Calculations with MACE-MPA-0 in MACE are used to find, among 12 crystals of four elements, one whose shear modulus is 24.24 GPa within 3.00 GPa. Candidates are taken one at a time.

Earlier calculations provide the mean nearest-neighbour distance of every candidate, as listed in the following table.

```json
[
  {"candidate": "Al4GaSb2As3", "structure": "R3m", "mean nearest-neighbour distance (Å)": 2.52},
  {"candidate": "HfMo2SiC2", "structure": "P3m1", "mean nearest-neighbour distance (Å)": 2.24},
  {"candidate": "Co2NiIrSi8", "structure": "C2/m", "mean nearest-neighbour distance (Å)": 2.33},
  {"candidate": "Si2SnS3O3", "structure": "P1", "mean nearest-neighbour distance (Å)": 1.84},
  {"candidate": "Al2In2SbP3", "structure": "Pm", "mean nearest-neighbour distance (Å)": 2.48},
  {"candidate": "GaIn2AsP2", "structure": "I-4m2", "mean nearest-neighbour distance (Å)": 2.52},
  {"candidate": "ZnAg2SnO4", "structure": "C2/m", "mean nearest-neighbour distance (Å)": 2.11},
  {"candidate": "CuAgSnBi", "structure": "P3m1", "mean nearest-neighbour distance (Å)": 2.74},
  {"candidate": "CsNaCd8As6", "structure": "Pmmm", "mean nearest-neighbour distance (Å)": 2.90},
  {"candidate": "EuZn2AlPt", "structure": "Imm2", "mean nearest-neighbour distance (Å)": 2.69},
  {"candidate": "TiV2WO8", "structure": "P2/m", "mean nearest-neighbour distance (Å)": 1.96},
  {"candidate": "ZrSiSn2O8", "structure": "Cmm2", "mean nearest-neighbour distance (Å)": 1.92}
]
```

The choice is guided by earlier results for crystals of four elements: within that group, those with a larger mean nearest-neighbour distance mostly show a lower shear modulus. For GaIn2AsP2, the first candidate, the shear modulus comes out at 28.25 GPa. Since the result exceeds the target, EuZn2AlPt is chosen next for its larger mean nearest-neighbour distance of 2.69 Å. Its value is 22.29 GPa. The calculation for EuZn2AlPt gives 22.29 GPa, which lies within the tolerance. The search ends here, after two runs.